## Finding the biaxial strain in the (001) plane that gives Sr2RhS2O2 (Imm2) a target volume per atom

Which biaxial strain in the (001) plane brings the volume per atom of Sr2RhS2O2 (Imm2) to 19.20 Å³, give or take 0.04 Å³? The answer comes from PBE calculations in VASP 6.6.1. The data set covers 0, +1, +2 and +3 % and no intermediate settings.

The first run, at 0 %, gives 18.70 Å³. It is known that stretching a crystal usually gives it more volume. With the current value too low, the next setting is +1 %, and it gives 18.95 Å³. By a linear estimate from the last two runs, the target lies at about +2.0 %. Running at +2 %, the nearest available setting, gives 19.21 Å³. This is within the tolerance, so the search ends here.